This section finds the biaxial strain in the (001) plane at which TiTaN2 (P4/mmm) has a volume per atom of 10.805 Å³, within 0.020 Å³. The runs use revPBE in SIESTA 5.4.2. Values can be obtained at 0, +0.8, +1.6 and +2.4 %, but not in between.

At 0 %, the first run gives 10.392 Å³. The next run uses +1.6 % and gives 10.664 Å³. This choice follows from the last result, which was too low, and from the fact that stretching a crystal usually gives it more volume. By a linear estimate from the last two runs, the target lies at about +2.43 %. The next run is at +2.4 %, the closest setting. It gives 10.798 Å³. This is within the tolerance. The search ends here.